# Effect of strain along [010] under uniaxial stress on the density of Ni5Pt (P2/m)

We want the strain along [010] under uniaxial stress at which Ni5Pt (P2/m) has a density of 11.49 g/cm³, to within 0.01 g/cm³. The runs below use MEAM in LAMMPS 22 Jul 2025. Keep in mind that the calculations are available at 0, +0.75, +1.5 and +2.25 % and at no other settings.

We start at 0 %. This gives 11.52 g/cm³. The current value is too high, and stretching a crystal usually lowers its density. This points to +1.5 % as the next setting. The run gives 11.46 g/cm³. From a linear estimate through the last two points, the target should be reached at roughly +0.75 %. Running at the nearest setting, +0.75 %, gives 11.49 g/cm³. That meets the target within the tolerance, which ends the search after three runs.